Tuning the volume per atom of ZnCoTe2 (P3m1) by biaxial strain in the (11-20) plane

We want to find the biaxial strain in the (11-20) plane at which ZnCoTe2 (P3m1) has a volume per atom of 26.595 Å³, to within 0.040 Å³. The calculations are done with PBE in VASP 6.6.1. For this question, only the settings -1.5, -0.75, 0, +0.75 and +1.5 % are open to us in the runs.

The starting point is 0 %, with a result of 27.034 Å³. Known from physics: stretching a crystal usually gives it more volume. With the current value too high, the search moves to -1.5 % and obtains 26.584 Å³. With 26.584 Å³ at -1.5 %, the target of 26.595 Å³ is reached. In total, two runs were needed. Between the runs, an interpolation puts the exact target of 26.595 Å³ near -1.463 %.